The question here is which of 12 crystals that contain niobium has a formation energy of −0.8946 eV/atom, within 0.0500 eV/atom. The formation energy is calculated with rev-vdW-DF2 in CP2K 2026.2, one candidate at a time.

Earlier calculations give the mean nearest-neighbour distance for every candidate, as follows:

```
candidate          mean nearest-neighbour distance (Å)
Nb3Ir (Pm-3n)                                   2.6537
TiNbN2 (P4/mmm)                                 2.1705
HfNbVSi6 (P2)                                   2.5544
ZrNbSnS6 (P3m1)                                 2.5603
NbPt2Si3 (Pmc2_1)                               2.4670
TiNbN2 (R-3m)                                   2.1433
TaNb2N3 (P-6m2)                                 2.2228
TaNbCN (Cm)                                     2.2297
NbW2Si5Ge (Cm)                                  2.6399
Nb3AlGa2N8 (Pm)                                 1.9331
Li2NbSe2 (Fmm2)                                 2.5620
NbBrN (P3m1)                                    2.2927
```

In earlier results for crystals that contain niobium, the ones with a larger mean nearest-neighbour distance were mostly also the ones with a higher formation energy, and that guided the order of the search.

1. The first candidate was TiNbN2 (P4/mmm), with a formation energy of −1.5823 eV/atom.
2. Since the result is below the target, I moved to a larger mean nearest-neighbour distance and took HfNbVSi6 (2.5544 Å), which gave −0.4443 eV/atom.
3. Drawing a straight line through the last two results, the target should lie near a mean nearest-neighbour distance of 2.4025 Å. The closest remaining candidate is NbPt2Si3 (2.4670 Å), which gave −0.6406 eV/atom.
4. The linear estimate from the last two results is a mean nearest-neighbour distance of about 2.3539 Å. The remaining candidate nearest to that is NbBrN, at 2.2927 Å, and it gave −0.8406 eV/atom.
5. A linear estimate from the last two results points to a mean nearest-neighbour distance of about 2.2456 Å. I took TaNbCN, the nearest of those left with 2.2297 Å, and got −0.8796 eV/atom.

That matches the target of −0.8946 eV/atom within the tolerance, so this is the crystal I was looking for. It took five runs to find it.